Using SevenNet-0 in SevenNet, we determined the pressure required for the mean nearest-neighbour distance of HfO2 (fluorite) to equal 2.187 Å within 0.002 Å. Runs are available at 0, 4, 8 and 12 GPa and at no other settings.

The first run was performed at 0 GPa and gave 2.197 Å. The value obtained so far was too high. Since pressure usually brings the atoms closer together, the next run used 4 GPa, which gave 2.186 Å. This meets the target: at 4 GPa, the value is 2.186 Å, reached after two runs. An interpolation between the runs indicates that 2.187 Å itself would be obtained at roughly 3.64 GPa.